For Ba2HfTaO6 (P4/mmm), the share of O replaced by N is sought at which the density of states near the Fermi level equals 0.169 states/eV per atom, within 0.009 states/eV per atom. Calculations with PBE, carried out in VASP, provide the answer. Only the settings 0, 3.33, 8.33 and 16.67 % are accessible to calculation.

Starting at 0 %, one obtains 0.192 states/eV per atom. The first run used a setting at one end of the available range, and its result was too high. Only settings on one side therefore remain, and the next run uses 3.33 %, which gives 0.170 states/eV per atom. This value lies within the tolerance, so no further runs are needed.